At what strain along [110] under uniaxial stress does the Fermi velocity of Al2RhRu (P4/mmm) come to 5.41 ×10⁵ m/s, within a tolerance of 0.02 ×10⁵ m/s? This is settled by calculations at the PBE level in FLEUR MaX-R8.1. Calculations are, however, available only at -2, -1, 0, +1 and +2 %, so the answer must be drawn from these settings alone.

At 0 %, the calculation yields 5.21 ×10⁵ m/s. The result lies below the target, but one run cannot indicate the direction to move. A second run at +2 % gives 5.01 ×10⁵ m/s.

A linear estimate from the last two points places the target near −2.0 %, so the next run is at −2 %, the closest setting available. It gives 5.42 ×10⁵ m/s. The search ends at −2 %, which gives 5.42 ×10⁵ m/s and thus meets the target of 5.41 ×10⁵ m/s. It required three runs.